We searched for the biaxial strain in the (001) plane at which ZnGeN2 (Pna2_1) had a band gap of 1.78 eV, allowing a deviation of 0.01 eV. All runs used PBE in Quantum ESPRESSO. We could only run calculations at -2, -1, 0, +1 and +2 %, so we limited the search to these settings.

We started at 0 % and got 1.71 eV. We were below the target and did not yet know the direction, so we tested +1 %. The result was 1.66 eV. From the last two points, a straight line gave about −1.4 % for the target. The nearest available setting was −1 %. It gave 1.75 eV. Using a linear estimate from the last two runs, we expected the target at about −1.7 %. The run at −2 %, the nearest available setting, gave 1.77 eV. This met the target of 1.78 eV within the tolerance, so we stopped.